## Setting the minimum direct gap of ScGa2N3 (P6_3mc) by adjusting the strain along [11-20] under uniaxial stress

Question: for which strain along [11-20] under uniaxial stress is the minimum direct gap of ScGa2N3 (P6_3mc) equal to 1.935 eV, within 0.007 eV? I settle it with calculations at the optB86b-vdW level in VASP. I took the crystal structures from earlier relaxations with PBE. I can only carry out calculations at 0, +0.8, +1.6 and +2.4 % and at no other setting.

A first run at 0 % yields 2.076 eV. Starting from the extreme setting gave a value that is too high, so I move inward to +1.6 %. The result is 1.982 eV. A straight line through the last two runs reaches the target at about +2.40 %. The nearest available setting is +2.4 %, which gives 1.935 eV. I am now within the tolerance of the target and stop after three runs.